The aim is to find, by calculation with PBEsol in SIESTA 5.4.2, the biaxial strain in the (0001) plane for which the volume per atom of GaCuO2 (P6_3/mmc) equals 10.86 Å³ within 0.05 Å³. Calculations are available at -1.5, 0, +1.5 and +3 % and at no other settings.

The first run, at +1.5 %, gives 11.24 Å³. So far the result is too high. It is known that stretching a crystal usually gives it more volume, and this points the search toward 0 %. The value there is 10.98 Å³. Moving the same way as before, but further, the next run at -1.5 % gives 10.72 Å³. Both -1.5 % and 0 %, adjacent in the list of settings, give results on opposite sides of the target of 10.86 Å³, and neither is close enough. The nearer is 0 %, with 10.98 Å³. Interpolating linearly between them gives about -0.7 %.